For CsNaCl2 (R-3m), we search for the biaxial strain in the (0001) plane that brings the static permittivity to 7.3, within 0.1. Each run uses PBE in VASP 6.6.1. The available runs use -1.5, 0, +1.5 and +3 %, and nothing lies in between.

The first run, at 0 %, gives 7.8. This is too high, and a single run does not show which way to go. A second run at +3 % gives 8.8.

Drawing a straight line through the last two results, we expect the target at about -1.5 %. The closest setting we can use is -1.5 %, which yields 7.2. That is close enough to the target of 7.3, and the search ends here.